For CaF2 (fluorite), the heat capacity at 300 K depends on the share of Ca replaced by Pb. Runs with PBEsol in VASP find the share of Ca replaced by Pb that gives 22.5 J/(K·mol of atoms), within 0.1 J/(K·mol of atoms). The available settings are 0, 25, 50, 75 and 100 %. No other setting can be run.

Run 1 is at 25 %. It gives 23.2 J/(K·mol of atoms). The result lies above the target. A second run at 50 % is needed to find the direction. It gives 23.8 J/(K·mol of atoms). The direction was wrong. The next run is at 0 %. Result: 22.5 J/(K·mol of atoms). The target 22.5 J/(K·mol of atoms) is met within the tolerance. The search ends here.